## Searching among crystals that contain aluminium for a prescribed formation energy

Using PBE in Quantum ESPRESSO 7.5, we calculate the formation energy of 15 crystals that contain aluminium in sequence until one reaches −2.3351 eV/atom within 0.0900 eV/atom. Below, each candidate is given with its mean nearest-neighbour distance from prior calculations.

```
candidate,structure,mean nearest-neighbour distance (Å)
AlGaO3,R3c,1.902
Al12Mo,Im-3,2.732
AlCl3,R-3c,2.362
AlInP2,R3m,2.426
AlIn5N6,P31m,2.063
TiAlRuBiO6,R3,1.964
YSc2Al2N5,Cm,2.111
BaTiAlBO6,R3,1.721
MnAl4Ag,I4/mmm,2.585
AlP,rock salt,2.537
AlIn3P4,Cm,2.476
Al2O3,R-3m,1.689
Al3Cu3Pt2,P-6m2,2.495
MnAl4Ni,I4/mmm,2.473
AlSbO4,P3_221,1.792
```

Guided by earlier results for crystals that contain aluminium, in which the formation energy is mostly higher where the mean nearest-neighbour distance is larger, the search proceeds accordingly.

We start with Al3Cu3Pt2, which gives −0.4556 eV/atom.

The value is too high. Next comes AlGaO3, with a smaller mean nearest-neighbour distance of 1.902 Å, giving −2.3715 eV/atom.

With the target of −2.3351 eV/atom met, this crystal is the one sought, found after two runs.